This entry finds the biaxial strain in the (0001) plane at which the density of Pt (hcp) reaches 20.58 g/cm³, within 0.03 g/cm³. Calculations with PBE in GPAW 26.7.0 supply each value. Only the settings 0, +1.5, +3 and +4.5 % are available for this search.

The first run, at +4.5 %, gives 19.94 g/cm³. The value so far is too low. Since stretching a crystal usually lowers its density, the search moves to +1.5 %, which gives 20.31 g/cm³.

A linear estimate from the last two runs puts the target near -0.7 %. The run at 0 %, the closest setting available, gives 20.57 g/cm³. This lies within the tolerance, so the search stops here.